Mean nearest-neighbour distance across crystals that contain indium: search for a target value

Goal: a mean nearest-neighbour distance of 3.3552 Å (tolerance 0.0400 Å) among 11 crystals that contain indium. Method: LDA in GPAW, one candidate per run.

For every candidate, the mean atomic mass was known beforehand. It is listed below.

```
candidate	structure	mean atomic mass (u)
AlIn5PN5	P3m1	58.5
LiIn	CsCl type	60.9
AlGa2InP4	P-4m2	50.6
LaIn	CsCl type	126.9
InAs	wurtzite	94.9
Al3InB2N6	P3m1	25.1
InAlN2	Cm	42.5
Ga2In2SbAs2P	Pmm2	84.0
In4AsP3	Pmm2	78.4
GaInO3	R3m	46.5
CeInPt	P-62m	150.0
```

Earlier results for crystals that contain indium link the two properties: a higher mean atomic mass mostly means a larger mean nearest-neighbour distance. I pick the candidate accordingly. I started with InAlN2 and obtained 1.9439 Å. To bring the value up, I picked LaIn, with a higher mean atomic mass (126.9 u), and got 3.3344 Å. This is the crystal the search was meant to find, and no further candidates need checking.